Finding the strain along [001] under uniaxial stress that sets the transverse strain of MgZnW2O8 (P2)

At which strain along [001] under uniaxial stress does the transverse strain of MgZnW2O8 (P2) reach 0.32 %, within 0.03 %? We answer this with PBEsol calculations in VASP. The search is limited to -1, -0.5, +0.5 and +1 %. Runs at other settings are not possible.

The first run, at -0.5 %, gives 0.16 %. The current value is too low, and a crystal that is stretched in one direction usually shrinks across it. We therefore try -1 % and get 0.33 %. The result meets the tolerance. We stop here.